The task was to set the biaxial strain in the (001) plane so that MgZnO2 (P4/mmm) had a volume per atom of 9.70 Å³, within 0.02 Å³. Calculations with WC in Quantum ESPRESSO 7.5 answered it. The available settings were 0, +1, +2 and +3 %. No others could be used.

The first run was at +2 %. It gave 9.82 Å³.

We had a value that was too high. The physics was clear: stretching a crystal usually gives it more volume. So +1 % came next. Its result was 9.71 Å³.

That met the tolerance. The search was over after two runs.